The minimum direct gap of Ge5Sn3Se4S4 (single layer) depends on the biaxial strain in its plane. We look for the biaxial strain in its plane that gives 0.94 eV, within 0.01 eV. For this we run PBEsol calculations in GPAW. Settings in between cannot be run. The allowed settings are 0, +1, +2 and +3 %.

A first run at 0 % gives 0.80 eV. The first run sits at one end of the available settings. Its value is too low. Settings on one side remain to be tried. Next comes +1 %, with a result of 0.89 eV. Draw a straight line through the last two results. It meets the target near +1.6 %. The closest setting we can use is +2 %, which gives 0.94 eV. The value lies within the tolerance. We stop after three runs.